# Screening of crystals that contain indium for a target value of band gap

This search concerns 9 crystals that contain indium, of which one with a band gap within 0.05 eV of 2.59 eV is to be found. Each candidate is evaluated separately in VASP 6.6.1 with PBE0. Prior to these calculations, the structures had been relaxed using r2SCAN.

Known values of the mean atomic mass for all candidates are given in the following table.

\begin{tabular}{lr}
\hline
candidate & mean atomic mass (u) \\
\hline
Y2Sc2AlInN6 (Cm) & 41.13 \\
AlIn3Sb4 (P-43m) & 107.31 \\
InBN2 (P3m1) & 38.41 \\
InAlSb2 (P-4m2) & 96.33 \\
In3As2P (I-4m2) & 87.55 \\
Sc4InN5 (Immm) & 36.47 \\
Sc3InN4 (P2\_1/m) & 38.21 \\
Li2GaInS4 (I-42m) & 40.83 \\
GaIn5P6 (P-4m2) & 69.14 \\
\hline
\end{tabular}

The choice of candidates is guided by earlier results for crystals that contain indium, in which a higher mean atomic mass mostly goes with a smaller band gap. InAlSb2 was calculated first and yielded 1.94 eV. As the last result is too low, GaIn5P6, with a lower mean atomic mass (69.14 u), was calculated next and gave 2.22 eV. Being below the target, the result points to a lower mean atomic mass. For Li2GaInS4 (mean atomic mass 40.83 u), the calculation gave 3.85 eV. As the last result is too high, Y2Sc2AlInN6, with a higher mean atomic mass (41.13 u), was calculated next and gave 2.55 eV. The target of 2.59 eV is thereby met within the tolerance, and this crystal is identified as the one sought.